For AlIn2N3 (P-3m1), we look for the pressure that brings the volume per atom to 10.99 Å³, allowing a tolerance of 0.02 Å³. Each run is an r2SCAN calculation in VASP. Only the following settings can be computed: 0, 2, 4 and 8 GPa.

The first run, at 8 GPa, gives 10.80 Å³. The result is too low. Physics helps with the next choice here: pressure lowers the volume per atom. Following this, we move to 2 GPa, which gives 11.08 Å³. A straight line through the last two runs reaches the target at about 3.9 GPa. The nearest setting available is 4 GPa, which gives 10.98 Å³. The run at 4 GPa gives 10.98 Å³, close enough to 10.99 Å³, and the search ends after three runs.